## Tuning the density of Al2GaAs3 (P3m1) by biaxial strain in the (0001) plane

At which biaxial strain in the (0001) plane does Al2GaAs3 (P3m1) have a density of 4.244 g/cm³? Tolerance 0.004 g/cm³. Runs use GFN1-xTB in tblite. We can compute at 0, +0.5, +1 and +1.5 % and at no other settings.

First calculation at 0 % gives 4.299 g/cm³. So far the value is too high. We know that stretching a crystal usually lowers its density. That points to +0.5 %, which gives 4.271 g/cm³. By a straight line through the last two points, the target lies at about +0.98 %. The run at +1 %, the closest setting available, gives 4.243 g/cm³. Close enough to 4.244 g/cm³. Search done after three runs.

Full list of runs, in sequence:

| strain (%) | density (g/cm³) |
|---|---|
| 0 | 4.299 |
| 0.5 | 4.271 |
| 1 | 4.243 |